### Density across crystals that contain chromium: finding a match to the target

Here 14 crystals that contain chromium are screened for a density of 3.777 g/cm³, with a tolerance of 0.300 g/cm³, by calculating one candidate after the other with MACE-MPA-0 in MACE.

The table below gives the mean atomic mass of each candidate, which is already available.

```
candidate,structure,mean atomic mass (u)
HfCr3N4,Cmmm,48.8
Sr2TiCrO6,P4/mmm,37.1
Cr3Ag2TeSeS5,P3,61.5
Cr3Fe3Bi2,P-6m2,92.7
Na2CrInO4,C2/m,34.6
CrAlWC,P6_3mc,68.7
Cr2FeSnC,P4/mmm,58.1
CrW3MoN5,P3m1,77.0
CrReTe6,P4/m,125.5
MnCrO4,P2_1/m,28.5
TaCrN2,P-6,65.2
NaCrWS4,P2/m,55.3
LiMg6CrO8,P4/mmm,20.8
Nb2MnCrP2,Pmn2_1,59.1
```

In earlier results for crystals that contain chromium, those with a higher mean atomic mass have mostly had a higher density as well, and this guides the choice here.

For the first candidate, Na2CrInO4, the calculated density is 4.817 g/cm³. As the result lies above the target, the search continues with LiMg6CrO8, where the mean atomic mass is lower at 20.8 u, and obtains 3.609 g/cm³. Since this meets the target value 3.777 g/cm³, the search is finished.